Which of the 11 crystals of space group F-43m has a maximum zone-centre phonon frequency without LO shift of 333.3 cm⁻¹, to within 6.0 cm⁻¹? Calculations with LDA in GPAW 26.7.0 answer this, taking one candidate at a time. The following table gives the known mean atomic mass of all candidates.

```
candidate,mean atomic mass (u)
Fe2CoGe,61
Cd2AgSn,113
TiTaRuW,128
Li2InCd,60
LiMgPdSn,64
LiMgAgSn,64
LiMgRhSn,63
Li2AlAg,37
LiZnPtSn,97
TaMnAlCo,80
TaW2Mo,161
```

Among crystals of space group F-43m, a higher mean atomic mass has in earlier results mostly gone with a lower maximum zone-centre phonon frequency without LO shift. The choice of candidates follows this rule.

Run 1: LiMgRhSn, 376.6 cm⁻¹. The value is above the target, which calls for a higher mean atomic mass. TaMnAlCo, at 80 u, gives 342.2 cm⁻¹. A straight line through the last two results puts the target at a mean atomic mass of about 84 u. Of the crystals left, LiZnPtSn comes nearest, with 97 u, and gives 334.8 cm⁻¹. With this result the crystal matches the target of 333.3 cm⁻¹ within the tolerance, and the search stops.